## The effective electron mass of crystals of three elements: locating a match

Among 11 crystals of three elements, which one has an effective electron mass of 3.87 mₑ (within 0.10 mₑ)? We compute candidates singly with SCAN in VASP 6.6.1. The calculations start from structures already relaxed with PBEsol. For each candidate, the table gives the band gap known from earlier calculations.

```
candidate  structure  band gap (eV)
Zn4CdS5          R3m            2.1
ZnCr2O4       spinel            2.2
YAlO3             Cm            4.1
Y4GaN5           R3m            1.2
La2PbS4        I-42d            2.5
Cd4TeSe3       P-43m            0.8
AlGa5N6         P31m            2.6
ZnGa2Te4         I-4            1.2
AlGaSe3           Cm            1.0
TiSiO4         F-43m            4.6
NaMnCl3          R-3            3.3
```

For crystals of three elements, earlier results link a larger band gap mostly to a larger effective electron mass. We pick candidates with this in mind. A first calculation for AlGaSe3 yields 0.17 mₑ. Too low, so we turn to a larger band gap and pick YAlO3 (4.1 eV). The result is 0.42 mₑ. That is too low, so we take a crystal with a larger band gap: TiSiO4, with 4.6 eV. It gives 3.92 mₑ. That matches the target 3.87 mₑ within the tolerance, and the search stops at this crystal after three runs.